**Screening films that contain sodium for a target ionisation energy**

Calculations with r2SCAN in VASP, one candidate at a time, look for an ionisation energy of 3.5 eV within 0.1 eV among 9 films that contain sodium. Geometries come from a relaxation with PBE. Each candidate's band gap is already known from earlier calculations:

```
candidate       crystal structure                    film  band gap (eV)
Na2Ag4Te3(110)                  –  8 Å, Ag at the surface           0.59
Na3Sb(10-10)             P6_3/mmc                   4.6 Å           0.56
NaLi2Bi(0001)                   –  8 Å, Na at the surface           0.38
NaAgO(110)           half-Heusler                   8.1 Å           0.29
NaSbSeS(11-20)                R3m                  10.2 Å           1.26
KNaCl2(11-20)                R-3m                  10.6 Å           5.08
NaLaSeO(11-20)                R3m                  10.0 Å           2.25
RbNaTiF6(110)               F-43m                  12.0 Å           4.83
KNaSe(100)                   Pnma                   8.1 Å           2.14
```

The search is guided by earlier results for films that contain sodium: where the band gap is larger, the ionisation energy is mostly higher as well. For NaLi2Bi(0001), the first candidate, ionisation energy is 1.9 eV. Since the target is undershot, the next candidate is KNaSe(100), whose band gap is larger at 2.14 eV, and it returns 3.6 eV. Match found after two runs: this crystal meets 3.5 eV within tolerance.